The goal is an elastic constant C33 of 297.23 GPa, with a tolerance of 20.00 GPa, among 13 crystals of three elements. We work through them one by one with PET-OMat-S calculations in UPET.

We can start from what earlier calculations tell us, namely the volume per atom of each candidate:

| candidate | structure | volume per atom (Å³) |
|---|---|---|
| PrRh3C2 | P6/mmm | 13.2 |
| Mg3Se2S | I-4m2 | 25.6 |
| TaNbRu2 | P4/mmm | 16.2 |
| ZrRuC | P-62m | 12.8 |
| CoPd6Pt | R-3m | 15.0 |
| ZnAl3Ni4 | P4/mmm | 12.0 |
| TaSi4C5 | R3m | 11.2 |
| In3BrCl2 | P-6m2 | 34.8 |
| Mn2NiCu | R3m | 11.0 |
| B3PN2 | I-4m2 | 7.7 |
| TaCrN2 | P-6m2 | 9.7 |
| TiTaO4 | P-42_1m | 11.5 |
| Mn6InSn | P-6m2 | 14.1 |

Among crystals of three elements, a larger volume per atom has mostly gone with a lower elastic constant C33 in earlier results, so we can use the volume per atom as a guide. We start with TaCrN2, and its elastic constant C33 comes out at 718.10 GPa. The value is above the target, so we move to Mg3Se2S, with its larger volume per atom of 25.6 Å³. It gives 60.26 GPa. The result is below the target, so we pick a crystal with a smaller volume per atom, namely TaNbRu2 at 16.2 Å³, and get 310.79 GPa. This result falls within the tolerance, which makes this crystal the one being looked for.